# The strain along [010] under uniaxial stress that gives CrWN2 (Pmm2) a chosen volume per atom

We seek the strain along [010] under uniaxial stress for which the volume per atom of CrWN2 (Pmm2) equals 9.07 Å³ within 0.01 Å³. The calculations are done with r2SCAN using VASP. Runs were possible only at the settings -2, -1, 0, +1 and +2 %.

The first run, at 0 %, gives 9.17 Å³. The value obtained so far is too high. Since stretching a crystal usually gives it more volume, the search moves to −2 %. This run gives 9.07 Å³. The result falls within the tolerance. In total, the search took two runs.